Among 13 crystals of space group Cmm2, one with a transverse speed of sound within 0.100 km/s of 3.980 km/s is sought. Calculations are performed with PBEsol in VASP for a single candidate at a time.

For each candidate, the volume per atom is available from earlier calculations. The values are as follows.

| candidate | volume per atom (Å³) |
|---|---|
| HfSiSn2O8 | 11.08 |
| TaW2Mo | 16.02 |
| Al2Ga2SbAs3 | 24.28 |
| TaAu3Te2Se2 | 28.34 |
| Si2GeSnO8 | 9.27 |
| Zn3PbSe2S2 | 23.16 |
| TaNbW2O8 | 11.41 |
| Mg3CdSe2S2 | 24.78 |
| Li3TaTe2Se2 | 32.08 |
| SiGePb2O8 | 11.16 |
| HfSiGeSnO8 | 10.44 |
| SiGeSn2O8 | 10.33 |
| ZnCd3Te2Se2 | 29.52 |

Earlier results for crystals of space group Cmm2 show that those with a larger volume per atom mostly have a lower transverse speed of sound. This guides the choice of candidates.

The first candidate is SiGeSn2O8, with a calculated transverse speed of sound of 4.322 km/s. Since the result is too high, the search moves to a larger volume per atom. The candidate TaNbW2O8, whose volume per atom is 11.41 Å³, gives 3.592 km/s. As the result falls short of the target, the next candidate should have a smaller volume per atom. HfSiSn2O8, at 11.08 Å³, is chosen and yields 3.940 km/s. HfSiSn2O8 meets the target with 3.940 km/s, after three runs.